Searching crystals of space group P4/mmm that contain sulfur for one with the wanted density

To find a crystal with a density of 5.471 g/cm³ (within 0.100 g/cm³) among 12 crystals of space group P4/mmm that contain sulfur, I ran rev-vdW-DF2 calculations in CP2K, one candidate after another.

The table below lists each candidate together with its mean atomic mass, known beforehand.

| candidate | mean atomic mass (u) |
|---|---|
| HfPbSO2 | 89.9 |
| Cd2SeS | 84.0 |
| Sn2TeS | 99.3 |
| CaYAsS | 59.0 |
| Cd2TeS | 96.1 |
| SnPbSeS | 109.2 |
| Hf2SeSF4 | 68.0 |
| Sn2Pb2TeSe2S | 121.2 |
| Zn3SnS4 | 55.4 |
| Sr2TeS | 83.7 |
| Ge2TeS | 76.2 |
| Hf2SeSCl4 | 76.2 |

I chose candidates with one trend in mind: in earlier results for crystals of space group P4/mmm that contain sulfur, those with a higher mean atomic mass tend to have a higher density.

For Zn3SnS4, the first candidate, the density came out as 4.884 g/cm³.

That is too low, so the next candidate had a higher mean atomic mass: Hf2SeSF4, at 68.0 u. It gave 5.401 g/cm³.

So this is the crystal in question, and the search ended after two runs.